### Mean nearest-neighbour distance of BaCaHf2O6 (Pmm2) as a function of pressure

For BaCaHf2O6 (Pmm2), the pressure is sought at which the mean nearest-neighbour distance equals 2.1416 Å to within 0.0009 Å. Each run uses PBEsol in GPAW. The available settings are limited to 0, 2, 4 and 6 GPa.

At 0 GPa, the first run yields 2.1533 Å. So far the value is too high. The next setting, 2 GPa, is chosen on the side indicated by the fact that pressure usually brings the atoms closer together, and it gives 2.1471 Å.

The last two runs, joined by a straight line, point to about 3.8 GPa. At 4 GPa, the nearest available setting, the result is 2.1413 Å. This meets the target of 2.1416 Å within the tolerance, and no further runs are needed.